Determination of the biaxial strain in the (0001) plane that yields a prescribed density in Al2AsP (R3m)

The biaxial strain in the (0001) plane at which the density of Al2AsP (R3m) reaches 2.910 g/cm³, within 0.006 g/cm³, is sought here by calculations with MACE-MPA-0 in MACE. The settings considered here are restricted to 0, +1, +2 and +3 %.

A first calculation at 0 % gives 3.026 g/cm³. It is known that stretching a crystal usually lowers its density. With the current value too high, the calculation was therefore repeated at +1 %, which yielded 2.986 g/cm³. A straight line through the last two runs reaches the target at about +2.9 %. The nearest available setting, +3 %, gives 2.909 g/cm³. The result is therefore sufficiently close to the target of 2.910 g/cm³, and no further runs were needed.